Screening crystals of space group I-4 for a target minimum direct gap

Among 11 crystals of space group I-4, which one has a minimum direct gap of 4.8 eV to within 0.1 eV? I find out by calculating candidates one by one with PBE, in CP2K 2026.2.

I list the candidates with their mean atomic mass, which is known in advance.

| candidate | mean atomic mass (u) |
|---|---|
| YV2InO8 | 36.1 |
| HfSi4C5 | 35.1 |
| Li2ZnSnS4 | 40.8 |
| ZnAl2Se4 | 62.2 |
| InAgMo2O8 | 45.2 |
| MgCu2SiTe4 | 86.2 |
| SiPbO4 | 49.9 |
| ZnIn2Se4 | 87.3 |
| BAsO4 | 25.0 |
| LiAlSn2P4 | 49.4 |
| ZnGa2Se4 | 74.4 |

Among crystals of space group I-4, a higher mean atomic mass has mostly gone with a smaller minimum direct gap in earlier results. I let this guide which candidate to try.

HfSi4C5 comes first and gives 2.0 eV.

Too low. I therefore pick BAsO4, whose mean atomic mass is lower at 25.0 u, and obtain 4.8 eV.

This crystal meets the target of 4.8 eV, so the search ends here.